## Tuning the band gap of SnS2 (CdI2 type) by biaxial strain in the (0001) plane

Aim: find the biaxial strain in the (0001) plane at which SnS2 (CdI2 type) has a band gap of 2.1 eV (tolerance 0.1 eV). Method: HSE06@PBE, run in GPAW. These calculations use geometries relaxed earlier with PBE+D3(BJ). We are restricted to 0, +1, +2 and +3 %. Any other setting cannot be run.

Run 1, at +2 %, gives 1.8 eV. The value is too low, but a single run gives no direction. Tried +3 % next and got 1.7 eV.

Since the last step went away from the target, the next run is at +1 %, on the other side. It gives 1.9 eV. Not there yet, though the trend is right. The run at 0 % gives 2.1 eV. Inside the tolerance, so search finished. Total: four runs.